Among 11 films that contain oxygen, we look for one whose ionisation energy is 5.676 eV, allowing 0.200 eV. Each candidate's ionisation energy is calculated in turn using PBE+D4 in CP2K. The calculations use crystal structures that had already been relaxed with another method, PBEsol.

From earlier calculations, the band gap of each candidate is already known, and the values are listed below.

| candidate | crystal structure | film | band gap (eV) |
|---|---|---|---|
| CaSb2O6(11-20) | P-31m | 5.3 Å | 1.752 |
| Sr4Sb2O(100) | I4/mmm | 9.9 Å | 0.434 |
| Ag2O(111) | Pn-3m | 8.1 Å | 0.543 |
| SrO(001) | rock salt | 15.4 Å | 2.701 |
| Si2N2O(010) | Cmc2_1 | 8.3 Å | 3.013 |
| SiO2(100) | Pna2_1 | 5.1 Å | 6.758 |
| KLaC2O6(010) | Cm | 10.4 Å | 4.418 |
| Li2HIO(001) | Pnma | 9.7 Å | 3.879 |
| AlBiO3(11-20) | R3c | 5.4 Å | 2.318 |
| Ca4P2O(100) | I4/mmm | 8.9 Å | 0.914 |
| Ga2O3(100) | C2/m | 6.0 Å | 2.262 |

Since earlier results for films that contain oxygen show that a larger band gap mostly comes with a higher ionisation energy, we choose the next candidate with this in mind.

1. For the first candidate, Ca4P2O(100), the calculation gives 2.895 eV.
2. As this falls short, the next choice is Li2HIO(001), whose band gap of 3.879 eV is larger, and its result is 5.756 eV.

This is the crystal we were looking for, so the search ends here after two runs.